We search for the strain along [100] under uniaxial stress that sets the density of Ta3W2 (Fmmm) to 18.132 g/cm³ within 0.007 g/cm³. Each run uses PET-OMAD-S in UPET. Calculations are available only at -3, -2, -1 and 0 %.

The initial setting is -1 %. It yields 18.024 g/cm³. The current result is too low. It is known that stretching a crystal usually lowers its density. This points to -3 %, which yields 18.127 g/cm³. The target, 18.132 g/cm³, is thus met within the tolerance. In total the search took two runs.